The question here is at which biaxial strain in the (001) plane the mean nearest-neighbour distance of ReMo3Te4S4 (Pm) comes to 2.5302 Å, to within 0.0005 Å. Calculations with r2SCAN+D3(BJ) in VASP are used to find it. Calculations can be run only at the settings 0, +0.8, +1.6 and +2.4 %.

At 0 %, the first calculation yields 2.5190 Å.

We know that stretching a crystal usually moves its atoms apart. With the current value too low, this points to +0.8 % as the next setting, and the run there gives 2.5230 Å.

A linear estimate from the last two runs points to about +2.24 %. The nearest setting we can use is +2.4 %, and it gives 2.5299 Å.

This is within the tolerance, so the search ends here.